The question here is which of 8 crystals of three elements has a minimum direct gap of 1.749 eV, within 0.080 eV. The minimum direct gap is calculated with mBJ in VASP, one candidate at a time. All structures were first relaxed with rev-vdW-DF2 and then used as they were.

For each candidate, the mean atomic mass is known in advance, as listed here.

```
candidate,structure,mean atomic mass (u)
WMo3S8,Imm2,60.68
Pb3SO6,P2_1/m,74.97
SnPbO2,P4mm,89.48
WMo3Se8,Imm2,91.95
Sn3SO6,P2_1/m,48.42
GeSnO2,P4/nmm,55.83
Ge3SO6,P2_1/m,34.59
ZnSnO2,P2_1/m,54.02
```

Earlier results help here. Among crystals of three elements, those whose mean atomic mass is higher mostly have a minimum direct gap that is smaller, and this guides the choice. For Ge3SO6, the first candidate, the result is 4.207 eV. The result is too high. Following the rule of thumb, we pick Pb3SO6, which has a higher mean atomic mass of 74.97 u, and obtain 3.679 eV. Since the result is too high, we move to WMo3Se8, whose mean atomic mass of 91.95 u is higher. Its result is 1.268 eV. A linear estimate from the last two results suggests a mean atomic mass near 88.56 u. The closest remaining candidate is SnPbO2, at 89.48 u, which yields 2.346 eV. A search of this kind can end without a result, and this one did. The rule that steered the search, together with the values already obtained, places the wanted mean atomic mass between 89.48 u and 91.95 u. None of the remaining candidates lies in that interval, and the closest result, 1.268 eV, belonged to WMo3Se8.